### Setting the c-axis lattice thermal conductivity at 300 K of SiO2 (P3_221) through the pressure

Calculations with PET-OMat-S in UPET 0.3.1 are used to find at which pressure the c-axis lattice thermal conductivity at 300 K of SiO2 (P3_221) comes to 24.08 W/(m K), within 0.80 W/(m K). Only the settings 0, 4, 8 and 12 GPa can be used.

At 0 GPa, the first run gives 8.11 W/(m K). The starting setting was at the edge of the range, and its value is too low. So the search can only move one way. Next is 4 GPa, with a result of 15.82 W/(m K). A straight line through the last two runs reaches the target at about 8.3 GPa. The nearest available setting is 8 GPa. It gives 20.11 W/(m K). From a straight line through the last two points, the target lies at about 11.7 GPa. The run at 12 GPa gives 23.70 W/(m K). That is close enough to 24.08 W/(m K). No further runs are needed.

The following table gives every run in sequence.

```
pressure (GPa)	c-axis lattice thermal conductivity at 300 K (W/(m K))
0	8.11
4	15.82
8	20.11
12	23.70
```